Using PBEsol in VASP, I look for the pressure at which the volume per atom of Nb3Ru4Mo (Pmmm) equals 14.831 Å³, within 0.050 Å³. Keep in mind that the calculations cover just 0, 5, 10 and 20 GPa. Values in between were not computed.

I begin with 0 GPa, which yields 15.229 Å³.

The current result is too high. I use the fact that pressure lowers the volume per atom to choose the side, and run 10 GPa. The result is 14.682 Å³.

I fit a straight line to the last two runs and read off about 7.3 GPa. The run at 5 GPa, the nearest available setting, gives 14.942 Å³.

I have to stop without a setting that fits. 5 GPa and 10 GPa sit next to each other and bracket 14.831 Å³, but each result is outside the tolerance. Of the two, 5 GPa comes closest at 14.942 Å³. On a straight line between them, the target would be met at about 7.1 GPa.